Which biaxial strain in the (100) plane brings the density of Si3Ge4Sn (Cm) to 4.354 g/cm³? We accept anything within 0.010 g/cm³. To find out, we run PET-OMat-S in UPET. There are runs at -1.5, -0.75, 0, +0.75 and +1.5 %. Those are the only settings we can use.

The search begins at 0 %, which gives 4.303 g/cm³. Right now we are too low. From physics, stretching a crystal usually lowers its density. So the next run should use -0.75 %. That run gives 4.359 g/cm³.

That is close enough to the target. The search took two runs. Interpolating between the runs, exactly 4.354 g/cm³ would come at about -0.683 %.